I am looking for the share of Ta replaced by V at which the lattice parameter b of Ta3NbO10 (Amm2) comes to 7.0026 Å (within 0.0100 Å), using PET-OMat-S in UPET 0.3.1. For this question I am limited to the settings 0, 33.3, 66.7 and 100 %, and I cannot place runs between them.

I started at 100 %, which gives 6.9317 Å. First run: extreme setting, value too low. Remaining settings lie on one side. Run at 66.7 % gives 7.0043 Å. This result lies within the tolerance, and I ended the search at this point.